Goal: the biaxial strain in the (110) plane at which the maximum atomic spin moment of CrAl2Fe (P4/mmm) reaches 2.336 μB, within 0.008 μB. Calculations use LDA in VASP. The available settings are 0, +1, +2 and +3 %. No others can be run.

At 0 %, the first calculation gives 2.185 μB. Run one was at an extreme setting. The value was below the target. Only one direction is left to search. +1 % was tried next. Result: 2.233 μB. By a straight line through the last two results, the target lies near +3.1 %. +3 % is the closest setting available. It yields 2.339 μB. This is close enough. The search is complete after three runs.

The table below gives every run described above, in order.

| strain (%) | max. spin moment of an atom (μB) |
|---|---|
| 0 | 2.185 |
| 1 | 2.233 |
| 3 | 2.339 |